The question was which biaxial strain in the (110) plane brings the volume per atom of Co2Ni3Cu3 (P4mm) to 11.20 Å³, give or take 0.01 Å³. I answered it with SevenNet-0 runs in SevenNet. We can only run it at -1, 0, +1 and +2 %.

I started at 0 %. That gave 11.16 Å³. The value is too low. From physics, stretching a crystal usually gives it more volume. So the next run uses +2 %. The result is 11.28 Å³. A straight line through the two latest results hits the target near +0.7 %. The nearest setting is +1 %, and there the result was 11.22 Å³. No setting hits the target. 0 % and +1 % sit next to each other, and 11.20 Å³ falls between their results. Neither is close enough. The best is +1 % at 11.22 Å³. Linear interpolation puts the target at about +0.7 %.